Setting the density of ZrTiGe2O6 (Pmm2) by variation of pressure

The pressure giving a density of 5.06 g/cm³ ± 0.03 g/cm³ for ZrTiGe2O6 (Pmm2) is sought. Runs are made with PBEsol in GPAW. Only the settings 0, 3, 6 and 12 GPa are available for calculation.

The search begins at 0 GPa, which gives 4.85 g/cm³. The value so far is too low. Since pressure raises the density, the next setting was taken on the side this indicates: 6 GPa, which gave 5.14 g/cm³.

A straight line through the last two runs reaches the target at about 4.3 GPa. The nearest available setting, 3 GPa, gives 5.01 g/cm³. The results for the neighbouring settings 3 GPa and 6 GPa enclose the target of 5.06 g/cm³, but neither lies within the tolerance, so no suitable setting was found. The nearer of the two is 3 GPa, which gave 5.01 g/cm³. Interpolating linearly, the target is reached at about 4.2 GPa.